Calculations with r2SCAN in VASP are used to find a biaxial strain in the (001) plane for Co2NiRuSi8 (Pmmm). At that setting, the density should equal 5.24 g/cm³ within 0.01 g/cm³. The choice of setting is limited. A run can be made at -0.75, 0, +0.75 and +1.5 % only.

At 0 %, the starting point, the value is 5.28 g/cm³.
So far the result is too high. It is known that stretching a crystal usually lowers its density. The search therefore moves to +0.75 %. The value there is 5.24 g/cm³.
The result is close enough to 5.24 g/cm³. The search is complete after two runs.